## Ti2CN (Pmm2) and the biaxial strain in the (100) plane needed for a target Fermi velocity

We look for the biaxial strain in the (100) plane that brings the Fermi velocity of Ti2CN (Pmm2) to 2.18 ×10⁵ m/s, within 0.01 ×10⁵ m/s, using PW91 calculations in PySCF 2.15.1. The structures come from an earlier relaxation with PBE. Only the settings -1.2, 0, +1.2 and +2.4 % are available for calculation.

The first run, at 0 %, gives 2.30 ×10⁵ m/s.

Too high. To find the direction, we add a run at +2.4 % and obtain 2.17 ×10⁵ m/s.

That is within the tolerance, so the search stops here.